Target: density of Ga4Br7 (R-3m) equal to 3.819 g/cm³ (tolerance 0.008 g/cm³). Varied: biaxial strain in the (0001) plane. Method: PET-MAD-S 1.6, UPET 0.3.1. No runs are provided outside the set -0.75, 0, +0.75 and +1.5 %.

Starting value: 3.975 g/cm³ at -0.75 %. 0 % is chosen next. The value so far is too high, and stretching a crystal usually lowers its density. The run with 0 % gives 3.925 g/cm³. Fitting a straight line to the last two results puts the target near +1.59 %. The run at +1.5 %, the closest available setting, gives 3.821 g/cm³. This value meets the target within the tolerance, and the search is finished after three runs.